Let's find a crystal among 10 crystals that contain niobium whose minimum direct gap is 6.20 eV, within 0.20 eV. We run GPAW with GLLB-SC on one candidate at a time. We took the structures as relaxed with PBE and did not relax them again. To guide the choice we have the mean atomic mass for all candidates, as listed here.

```
candidate          mean atomic mass (u)
TaNbO5 (I4mm)                     50.55
Li16Nb2N8O (R-3)                  15.74
Ta3NbO10 (Pmm2)                   56.84
NbTl3Se4 (I-43m)                 127.74
LiNbO3 (R-3)                      29.57
TaNbAl2N4O2 (P1)                  41.58
NbN (I4_1md)                      53.46
LiNbO2 (P6_3/mmc)                 32.96
ScNbO4 (P-4m2)                    33.64
LiNbO3 (C2/m)                     29.57
```

We can use a trend from earlier results: among crystals that contain niobium, when the mean atomic mass goes up, the minimum direct gap mostly goes down. So when the minimum direct gap should be smaller, we pick a candidate whose mean atomic mass is higher. Our first choice is ScNbO4, and we get 4.19 eV. This is below the target. The next crystal is Li16Nb2N8O, whose mean atomic mass of 15.74 u is lower. It gives 6.12 eV. This is the one, so we stop the search here.